We have 15 crystals that contain silicon and want one whose mean nearest-neighbour distance is 2.34 Å, give or take 0.03 Å. We calculate the mean nearest-neighbour distance for one candidate after another with PBEsol in Quantum ESPRESSO.

Here is the mean atomic mass for all the candidates, known before we begin:

```
candidate           mean atomic mass (u)
Hf3TiSi4 (Cmmm)                    86.96
MoSi2C3 (P3m1)                     31.36
ScGaSi2O7 (C2)                     25.71
NbCo6Si3Ge3 (P6mm)                 57.59
NbW2Si5Ge (I4mm)                   74.85
Si7C (P-4m2)                       26.08
SiSnC2 (P-4m2)                     42.70
Ti4Si3Ge (P2/m)                    43.54
NiAgPt2Si4 (Pm)                    83.63
Ca3SiO (Pm-3m)                     32.86
CaTl2Si2 (P4mm)                   101.00
Ir2SiGe (Heusler)                 121.29
CoNi2Si6 (I4/mmm)                  38.31
Si3Pb (P-4m2)                      72.86
Ni5Si3 (Cmmm)                      47.21
```

We lean on a trend from earlier results. In crystals that contain silicon, the ones with a higher mean atomic mass mostly show a larger mean nearest-neighbour distance, and that tells us where to look.

We try SiSnC2 first and find 1.98 Å. Too low. We move to a higher mean atomic mass and take NbW2Si5Ge, whose mean atomic mass is 74.85 u. It gives 2.62 Å. A straight line through the last two results aims at a mean atomic mass near 60.78 u. So we run NbCo6Si3Ge3, whose mean atomic mass of 57.59 u is the closest left, and get 2.36 Å. That matches what we want, so this crystal is our answer.